For BaZrTe6 (Amm2), the density of states near the Fermi level depends on the biaxial strain in the (001) plane. Runs with PBEsol+D3(BJ) in the unnamed plane-wave code find the biaxial strain in the (001) plane that gives 0.31 states/eV per atom, within 0.01 states/eV per atom. The crystal structures were relaxed beforehand with PBE+D3(BJ), a different method. The choice of setting is limited to -3, -1.5, 0, +1.5 and +3 %.

Start at 0 %. The run gives 0.39 states/eV per atom. The value is too high. One run does not show the direction. A second run at +3 % gives 0.49 states/eV per atom. A straight line through the last two runs reaches the target at about -2.4 %. The nearest available setting is -3 %. It gives 0.32 states/eV per atom. This is close enough. The search stops.